The task: find the biaxial strain in the (0001) plane that gives CaMg2Sb2 (P-3m1) a volume per atom of 29.0 Å³, within 0.1 Å³. We use MS2 in VASP. The available runs use -1.5, -0.75, 0, +0.75 and +1.5 %, and nothing lies in between.

At 0 %, the first calculation yields 28.4 Å³. The current result is too low. Since stretching a crystal usually gives it more volume, the next run moves to +0.75 %, which gives 28.7 Å³. A linear estimate gives about +1.50 %. Since +1.5 % is the nearest available setting, we run it and get 29.0 Å³. This meets the target of 29.0 Å³ within the tolerance, after three runs in total.